A crystal with a change in volume per atom of 1.06 %, within 0.20 %, is sought among 13 chlorine-doped crystals. One candidate at a time is calculated with r2SCAN in VASP. The table below gives the distance to the site's neighbours of each candidate. All values come from earlier calculations.

```
candidate   crystal structure                      defect  mean distance to neighbours (Å)
Cd2HgS3                 I-4m2  Cl-doped, cell of 30 atoms                             2.79
Zn6TeSe3S2                 Pm  Cl-doped, cell of 24 atoms                             2.60
KB6                     Pm-3m  Cl-doped, cell of 28 atoms                             2.30
K2S              antifluorite  Cl-doped, cell of 24 atoms                             3.37
HgSe              zinc blende  Cl-doped, cell of 32 atoms                             2.95
SiC                    P6_3mc  Cl-doped, cell of 32 atoms                             2.38
Na4SeSO8                 F222  Cl-doped, cell of 28 atoms                             2.68
Pb2SeS                 P4/nmm  Cl-doped, cell of 32 atoms                             3.15
Ba3HfTi2O9               Pmm2  Cl-doped, cell of 30 atoms                             2.47
Ba3Zr2O7               I4/mmm  Cl-doped, cell of 24 atoms                             2.70
LiF                  wurtzite  Cl-doped, cell of 36 atoms                             2.25
BAs               zinc blende  Cl-doped, cell of 54 atoms                             2.35
PbSe                rock salt  Cl-doped, cell of 32 atoms                             3.18
```

For chlorine-doped crystals, earlier results link the distance to the site's neighbours to the change in volume per atom. Those with a larger distance to the site's neighbours mostly have a smaller change in volume per atom. The search makes use of this trend. The first calculation, for Cl-doped Cd2HgS3, gives 2.03 %. The result is above the target. A larger distance to the site's neighbours is chosen next: Cl-doped HgSe, with 2.95 Å, which gives 1.33 %. Too high a result calls for a larger distance to the site's neighbours. The candidate Cl-doped Pb2SeS, at 3.15 Å, gives 0.87 %. This crystal meets the target within the tolerance. The search is complete.